We look for the biaxial strain in the (001) plane at which Si2GeN4 (Pm) has a volume per atom of 11.553 Å³, within 0.030 Å³, and run PET-OMat-S calculations in UPET to find it. Only -2, -1, 0, +1 and +2 % are available as settings for the runs.

We begin with -2 %, which gives 10.981 Å³. So far the result is too low. We know that stretching a crystal usually gives it more volume, so the next run uses 0 % and gives 11.275 Å³. The linear estimate from the last two runs points to about +1.9 %, so we run the nearest setting, +2 %, and get 11.566 Å³. This meets the target of 11.553 Å³ within the tolerance, which ends the search after three runs.